It is to be determined at which thickness of a film with (11-20) faces an ionisation energy of 5.088 eV ± 0.020 eV is obtained for MgZn2P2 (P-3m1). r2SCAN calculations are run in the unnamed plane-wave code for this. Runs can be performed at the following settings only: 3.9, 5.9, 7.8 and 9.8 Å.

The first run is made at 3.9 Å, and 5.238 eV is obtained. Too high a value was returned by the first run, made at an extreme setting. This left settings on a single side, of which 7.8 Å was taken next. It gave 4.822 eV.

The results at 3.9 Å and 7.8 Å lie on either side of the target. A run at 5.9 Å, in between, gives 5.093 eV. The search ends at 5.9 Å, where 5.093 eV is obtained, after three runs.